Which of the crystals that contain germanium has the wanted density?

We looked for a crystal among 11 crystals that contain germanium whose density is 5.04 g/cm³, with a tolerance of 0.10 g/cm³. Each candidate was calculated in turn with PBE in SIESTA 5.4.2. The table below lists the mean atomic mass of each candidate, which we already know.

```
candidate      structure  mean atomic mass (u)
TiGe2SnO6         P4/mmm                 40.78
Ti3WSi2Ge2          Pmm2                 66.11
Co3MoSi3Ge            R3                 53.70
Zr3Cu4Ge2          P-62m                 74.79
Ni4Si3Ge          Cmc2_1                 48.96
LiLaGeP2            Pmmm                 56.09
Mg3ZnSi2Ge2N8         P1                 28.24
Lu2Ge2O7           Fd-3m                 55.20
Ti3TaSi3Ge            Pm                 60.18
BaInNi2Ge           I4mm                 88.43
NiPdPt2Ge4            Pm                105.72
```

For crystals that contain germanium, a higher mean atomic mass usually goes along with a higher density, based on earlier results. This helped us choose the next candidate. First we calculated Ni4Si3Ge: 6.45 g/cm³. The result is too high. Mg3ZnSi2Ge2N8, with a mean atomic mass of 28.24 u, is a candidate with a lower mean atomic mass, and it gives 4.07 g/cm³. Following a straight line through the last two points, the target should be at a mean atomic mass of roughly 36.68 u. TiGe2SnO6 (40.78 u) is the closest remaining candidate, and it gives 5.33 g/cm³. So the search stops here. To reach the target of 5.04 g/cm³, the mean atomic mass would need to lie between 28.24 u and 40.78 u, judging from our results and the rule behind the search. None of the untried candidates has a mean atomic mass in that window. The nearest result came from TiGe2SnO6, at 5.33 g/cm³.